## Which thickness of a film with (110) faces gives MgO (rock salt) the wanted band gap

This exercise finds the thickness of a film with (110) faces giving MgO (rock salt) a band gap of 2.539 eV, within 0.008 eV. All runs are LAK calculations in VASP. The crystal structures were relaxed with PBE before these calculations. Only the settings 4.5, 9, 13.5 and 18 Å are available for runs.

We start at 4.5 Å and obtain 1.682 eV.

The first result, taken at an end of the range, was too low. This leaves only one direction open. Running with 9 Å gives 2.459 eV.

Still on the same side of the target, we go on to 13.5 Å. This gives 2.516 eV.

The direction was right, the step too short. Going further to 18 Å gives 2.535 eV.

The deviation from the target of 2.539 eV is within the tolerance, so no further runs are needed.

The table gives each of these runs in the order in which they were carried out.

```
thickness (Å)  band gap (eV)
4.5                    1.682
9                      2.459
13.5                   2.516
18                     2.535
```